### Search among crystals of three elements for a prescribed density

Target: a density of 6.4 g/cm³ within 0.2 g/cm³, among 13 crystals of three elements. Each candidate was calculated individually with MACE-MPA-0 using MACE. Known values of the mean atomic mass for the candidates are as follows.

\begin{tabular}{lrr}
\hline
candidate & structure & mean atomic mass (u) \\
\hline
InAgO & Cmme & 80 \\
MnCuAs & P4/nmm & 64 \\
Si3Sn3N8 & Pm & 39 \\
Y4InN5 & R-3m & 54 \\
CdPb3Te4 & P4/mmm & 156 \\
BaCd3S4 & Pm-3m & 75 \\
ZnHg2Te3 & Imm2 & 142 \\
Al4SiO8 & C2/m & 20 \\
MgGeN2 & Pna2\_1 & 31 \\
FeCoAs2 & Pmn2\_1 & 66 \\
Ta2PbO6 & R3 & 74 \\
CaZrO3 & I4/mcm & 36 \\
Zr5Mn5Si6 & P31m & 56 \\
\hline
\end{tabular}

For crystals of three elements, earlier results indicate that the density tends to be higher when the mean atomic mass is higher. This was used to select the next candidate. The first candidate is ZnHg2Te3, with a density of 6.8 g/cm³. This is above the target, so a crystal with a lower mean atomic mass was chosen next: InAgO, whose mean atomic mass is 80 u. It gives 6.5 g/cm³. This crystal meets the criterion, and the search stops here.